A target minimum direct gap among crystals of space group P3m1 that contain sulfur

Which of 11 crystals of space group P3m1 that contain sulfur has a minimum direct gap of 1.16 eV, within 0.05 eV? To find out, we calculate the minimum direct gap with PBE in GPAW 26.7.0 for one candidate after another. The atomic positions and cell shapes were taken from a prior relaxation with PBEsol.

The mean atomic mass of each candidate is already known and is listed below.

| candidate | mean atomic mass (u) |
|---|---|
| MgZnHgS3 | 64.41 |
| Pb6TeS5 | 127.59 |
| Zn4CdS5 | 53.42 |
| Mg4CdS5 | 36.99 |
| ScCuS2 | 43.16 |
| Mg3TeSeS | 51.92 |
| YAuSO | 83.48 |
| Mg3Cd3TeS5 | 58.17 |
| MgPbS2 | 73.91 |
| MgZn5Te2S4 | 61.22 |
| Pb2SeS | 131.36 |

Earlier results for crystals of space group P3m1 that contain sulfur show that those with a higher mean atomic mass mostly have a smaller minimum direct gap. This guides the choice of the next candidate.

The first candidate is Mg4CdS5, whose minimum direct gap comes out at 2.23 eV. The result lies above the target, so the search moves to a higher mean atomic mass. YAuSO, at 83.48 u, gives 1.15 eV. This crystal is the one the search was for. It took two runs to find it.